Which of 10 crystals that contain nitrogen has a Debye temperature of 649.5 K, to within 20.0 K? The Debye temperature is calculated for one candidate after another with PBE in the unnamed code. The mean atomic mass is already known for each candidate and is listed below.

\begin{tabular}{lrr}
\hline
candidate & structure & mean atomic mass (u) \\
\hline
ZrHfN2 & Pmmn & 74.4 \\
YAlInN3 & P-3m1 & 45.5 \\
Hf3Ge3N8 & P-6 & 61.8 \\
AlN & wurtzite & 20.5 \\
TaN & rock salt & 97.5 \\
Zr3Hf2N5 & R-3m & 70.1 \\
Hf3Si3N8 & P-6 & 52.3 \\
NbN & wurtzite & 53.5 \\
YSc4N5 & I4/mmm & 33.9 \\
AlBN2 & P3m1 & 16.5 \\
\hline
\end{tabular}

Guiding the choice is a rule from earlier results for crystals that contain nitrogen: as mean atomic mass rises, Debye temperature mostly falls.

For the first candidate, Hf3Si3N8, the Debye temperature comes out at 369.9 K. Too low. Next is AlN, whose mean atomic mass of 20.5 u is lower, with a result of 921.5 K. Joining the last two results by a straight line gives a mean atomic mass of about 36.2 u. YSc4N5, with 33.9 u, is nearest among those left and yields 792.6 K. Next, YAlInN3 is chosen, since its mean atomic mass of 45.5 u lies nearest to the 48.8 u given by a straight line through the last two results. It gives 525.9 K. Closest so far is YAlInN3, at 525.9 K. Based on the results and the search rule, the wanted mean atomic mass lies between 33.9 u and 45.5 u, but none of the candidates still untried falls there. The search is therefore closed without a match.